I wanted to know at which thickness of a film with (001) faces the mean nearest-neighbour distance of Ta (bcc) reaches 2.614 Å, within 0.010 Å. I answered this with calculations using spline MEAM in LAMMPS. Calculations are possible at 4.9, 9.8, 14.8 and 19.7 Å only, and at no other setting.

My first run was at 9.8 Å, and the result is 2.760 Å. Too high, but from one run alone I could not tell which way to move. A second run at 14.8 Å gives 2.799 Å.

That moved away from the target, so the next run was on the other side, at 4.9 Å. The result is 2.618 Å. That result lies close enough to the target of 2.614 Å, and the search stops after three runs.